**Screening crystals that contain arsenic to match a target effective hole mass**

Which of 8 crystals that contain arsenic had an effective hole mass of 0.640 mₑ, within 0.020 mₑ? To find out, we calculated the effective hole mass of one candidate at a time, using OFR2 in VASP. For each candidate, the band gap was available from earlier calculations, and we gathered these values into the table below.

<table>
<tr><th>candidate</th><th>band gap (eV)</th></tr>
<tr><td>Be2SiGeAs2P2 (P1)</td><td>0.8</td></tr>
<tr><td>RbMg4As2P (P4/mmm)</td><td>1.4</td></tr>
<tr><td>CsNa2As (Heusler)</td><td>1.0</td></tr>
<tr><td>KMg4As2P (P4/mmm)</td><td>1.3</td></tr>
<tr><td>Be2SiGeAs4 (I-4)</td><td>0.7</td></tr>
<tr><td>Al2GaCd3As3Se3 (Cm)</td><td>1.1</td></tr>
<tr><td>Ba2TaAsO6 (Fm-3m)</td><td>2.3</td></tr>
<tr><td>CsMg4As2P (P4/mmm)</td><td>1.4</td></tr>
</table>

Our choice was guided by earlier results for crystals that contain arsenic. In those, a larger band gap had mostly come with a larger effective hole mass. We began with Be2SiGeAs2P2 and obtained an effective hole mass of 0.272 mₑ. This was too low, so next we chose a crystal with a larger band gap: CsMg4As2P, whose band gap is 1.4 eV. It gave 1.080 mₑ. Using a linear estimate from the last two results, we expected the target at a band gap of about 1.1 eV. Among the remaining candidates, Al2GaCd3As3Se3 was nearest, at 1.1 eV. It gave 0.196 mₑ. A straight line through the last two results gave about 1.3 eV for the band gap we needed. The closest candidate still available was KMg4As2P, at 1.3 eV, and it gave 0.635 mₑ. The value lay within the tolerance, so this crystal was the one, and the search was complete after four runs.